The task is set for Ta3AlCo8 (R3m). At which pressure does its net spin moment per atom come to 0.326 μB, within 0.006 μB? Calculations with PBE in SIESTA 5.4.2 are used to answer this. No settings other than 0, 5, 10 and 15 GPa can be used for the runs.

A first run at 5 GPa gives 0.286 μB.

Too low a value is obtained. One run does not show the direction. A second run is therefore made at 0 GPa, with 0.324 μB. This is within the tolerance, and the search ends.